Our aim is to tune the strain along a shortest lattice vector under uniaxial stress until the minimum direct gap of Bi3AsSe6 (single layer) equals 1.000 eV within 0.020 eV, with every step computed using PBE in GPAW. A run is possible at each of 0, +1.2, +2.4 and +4.8 %, and these are the only settings we can use.

A first calculation at +4.8 % returns 0.937 eV. The first run already used a setting at one end of the available range, and its value came out too low. Only settings on one side of it are therefore left to try, so the search moves on to +1.2 %, which gives 1.095 eV. If the last two results are joined by a straight line, the target falls at about +3.4 %. The closest setting on offer is +2.4 %, which gives 1.052 eV. In the end, no setting qualifies. The target of 1.000 eV falls between the results for the adjacent settings +2.4 % and +4.8 %, and both lie outside the tolerance. The closest result belongs to +2.4 %, namely 1.052 eV, and linear interpolation between the two indicates that the target would be met at about +3.5 %.

To close this part, the table below summarizes every run in the sequence in which it was carried out.

| strain (%) | minimum direct gap (eV) |
|---|---|
| 4.8 | 0.937 |
| 1.2 | 1.095 |
| 2.4 | 1.052 |